We want the share of Zn replaced by Cd at which the Young's modulus of LiZnAs (half-Heusler) comes to 105.6 GPa, give or take 1.0 GPa, and we are finding it with PBEsol in VASP. Only 0, 25, 50, 75 and 100 % are open to us as settings for the runs.

First up is the run at 25 %, which gives 98.3 GPa. Too low so far. To see which way the value moves, we ran a second point at 75 % and got 85.6 GPa. The last step took us further from the target, so we tried 0 % on the opposite side. The result is 106.0 GPa. That is within the tolerance, so the search ends here after three runs.

The runs above are summed up in the table that follows, in the order we ran them.

```
share replaced (%)  Young's modulus (GPa)
25                                   98.3
75                                   85.6
0                                   106.0
```